# Searching among crystals that contain lithium for a given bulk modulus

Calculations with MACE-MPA-0+D3(BJ), carried out in MACE 0.3.16 for one candidate after another, are used to find which of 11 crystals that contain lithium has a bulk modulus of 183.5 GPa within 6.0 GPa.

Values of the formation energy, known from earlier calculations, are available for all candidates and are gathered below.

| candidate | formation energy (eV/atom) |
|---|---|
| RbLiTa2O6 (Fm-3m) | -2.76 |
| KNaLi2Te2 (Pccm) | -1.07 |
| CsLiTa2O6 (Fm-3m) | -2.65 |
| LiAuO (I4/mmm) | -1.08 |
| LiCu7O4 (P2/m) | -0.59 |
| Li4Sn2SO5 (Cm) | -1.78 |
| Li3TaNb2O9 (Cm) | -2.64 |
| Li2SnTeO6 (R3) | -1.81 |
| Li2HgSiTe4 (I-42m) | -0.40 |
| Li2PtH4 (I4/mmm) | -0.49 |
| LiHf2BiO6 (C2/m) | -2.75 |

In the search that follows, one guide is the trend seen earlier for crystals that contain lithium: where the formation energy is higher, the bulk modulus is mostly lower.

1. The search starts with LiAuO. Its bulk modulus is 79.5 GPa.
2. Since the value falls short of the target, the search moves to CsLiTa2O6, whose formation energy of -2.65 eV/atom is lower. Its result is 183.9 GPa.

That matches the target of 183.5 GPa within the tolerance, so this is the crystal that was looked for.